We want to know at which pressure the volume per atom of ZnSb (Pbca) comes to 22.82 Å³, allowing a deviation of 0.10 Å³. Calculations with PET-OMat-S in UPET give the answer. The runs can only be made at the following settings: 0, 2, 4, 6 and 8 GPa.

A first calculation at 0 GPa yields 25.25 Å³. We know that pressure lowers the volume per atom. With the current value too high, this points to 2 GPa as the next setting, which gives 24.30 Å³.

If we draw a straight line through the last two results, it meets the target at roughly 5.1 GPa. We use the closest setting, 6 GPa, and obtain 22.88 Å³. This is within the tolerance, so the search ends after three runs.